# Notes on pressure and the target basal-plane lattice thermal conductivity at 300 K of ZnSe (wurtzite)

Target: a basal-plane lattice thermal conductivity at 300 K of 15.32 W/(m K) for ZnSe (wurtzite), within 0.09 W/(m K). To get there, the pressure is changed and each run is calculated in UPET with PET-OMat-S. We can set up runs at 0, 0.5, 1 and 2 GPa and at no other setting.

At 1 GPa the result is 14.59 W/(m K). Since the value is too low and the trend is unknown, a test run follows at 0 GPa: 13.43 W/(m K). Straight-line estimate: 1.63 GPa. The run at 2 GPa, nearest to it, yields 15.27 W/(m K). With 15.27 W/(m K) at 2 GPa, the search ends.